The biaxial strain in the (110) plane at which the minimum direct gap of LiCdPO4 (I-4) reaches 3.740 eV, within 0.001 eV, was sought by calculations at the PBE level with CP2K 2026.2. No runs can be carried out except at -1.6, -0.8, 0, +0.8 and +1.6 %.

The starting point was 0 %, for which 3.732 eV was found. With the value below the target and only one run available, a second point was required. At +1.6 %, 3.603 eV was obtained. As the last step was in the wrong direction, -0.8 %, on the other side, was tried next. The result was 3.737 eV. As the last step fell short in the correct direction, the next run was performed at -1.6 %. It gave 3.740 eV. The target of 3.740 eV is thus met within the tolerance, and the search is ended after four runs.